# Locating the biaxial strain in the (001) plane at which Zr2Al3Ga3 (I-4m2) attains a target strain normal to the plane

We determine the biaxial strain in the (001) plane at which the strain normal to the plane of Zr2Al3Ga3 (I-4m2) reaches 0.371 % within 0.080 %, using PBEsol calculations in GPAW. Calculations are available only at the following settings: -1.6, -0.8, +0.8 and +1.6 %.

An initial run at +0.8 % gives −0.406 %. It is known that a crystal that is stretched in a plane usually gets thinner across it. As the value so far is too low, the search moves to −1.6 %, which gives 0.780 %. From a straight line through the last two runs, the target lies at about −0.77 %. The run at −0.8 %, the closest available setting, gives 0.397 %. As this is within tolerance of the target value, no further runs are needed.